**Biaxial strain in the (0001) plane as a route to a target in-plane stress in Se (P3_221)**

Task: find the biaxial strain in the (0001) plane that gives Se (P3_221) an in-plane stress of 0.27 GPa, within 0.05 GPa. The answer comes from PBE+D3(BJ) calculations done in GPAW 26.7.0. The available settings are -1.6, -0.8, +0.8 and +1.6 %, and no others can be run.

A first run at -0.8 % gives -0.27 GPa.

So far the result is too low. It is known that more stretching needs more tensile stress. This points to +1.6 % as the next setting, which gives 0.48 GPa.

A linear estimate from the last two runs points to about +0.93 %. The closest setting on offer is +0.8 %. It gives 0.26 GPa.

This result is close enough to the target, so no further run is needed.